For TiPbSO2 (P4/mmm), the pressure is varied until the density reaches 7.15 g/cm³ within 0.02 g/cm³. Each run is a PBE calculation in Quantum ESPRESSO. The data set covers 0, 2.5, 5 and 7.5 GPa and no intermediate settings.

Starting at 0 GPa gives a value of 6.75 g/cm³. It is known that pressure raises the density. With the current value too low, the next setting is 2.5 GPa, and it gives 6.89 g/cm³. Following a straight line through the last two points, the target should be reached near 7.1 GPa. At 7.5 GPa, the closest available setting, the result is 7.16 g/cm³. With the target of 7.15 g/cm³ met within the tolerance, the search ends.

In the order in which they were made, the runs described above are as follows.

```
pressure (GPa)  density (g/cm³)
0                          6.75
2.5                        6.89
7.5                        7.16
```